Using share of Ti replaced by Sn to adjust the lattice parameter a of TiO2 (rutile)

For TiO2 (rutile), the lattice parameter a depends on the share of Ti replaced by Sn. We look for the setting that gives 4.64 Å, within 0.01 Å, using PBEsol in the unnamed code. The available settings are limited to 0, 25, 50, 75 and 100 %. Other settings cannot be computed.

A first calculation at 75 % gives 4.73 Å. That is too high. One run does not show which way to go, so a second run follows at 50 %. It gives 4.68 Å. From the last two points, a straight line predicts the target at roughly 30 %. At 25 %, the nearest available setting, we get 4.64 Å. This meets the target of 4.64 Å within the tolerance. The search took three runs.